## Determination of the share of Hg replaced by Be at which HgTe (zinc blende) attains a prescribed maximum zone-centre vibration frequency

Calculations with PET-OMAD-S, performed with UPET, are used to establish at which share of Hg replaced by Be the maximum zone-centre vibration frequency of HgTe (zinc blende) comes to 457 cm⁻¹ within 20 cm⁻¹. The settings open to calculation are restricted to 0, 25, 75 and 100 %.

The starting point is 100 %, for which 543 cm⁻¹ is found. A value that is too high was obtained in the first run, which used the end point of the range of settings. The remaining settings all lie on one side of it, and 75 % is taken next. It gives 466 cm⁻¹. This value lies within the tolerance of the target, so the search is concluded after two runs.